Finding the pressure that gives W3Si5Ge (Fmm2) the wanted lattice parameter c

The question is simple to state: what pressure gives W3Si5Ge (Fmm2) a lattice parameter c of 7.886 Å, to within 0.008 Å? Calculations with PBE in VASP provide the answer. For this question, I am limited to 0, 4, 8, 12 and 16 GPa.

A run at 0 GPa comes first, and it yields 7.934 Å. My result is too high at this point. Since pressure usually shortens the lattice parameters, the next setting should be 8 GPa. It gives 7.853 Å. The linear estimate from the last two runs puts the target at about 4.7 GPa. The nearest setting I can use is 4 GPa, and there I get 7.891 Å. This is within the tolerance, so the search ends here.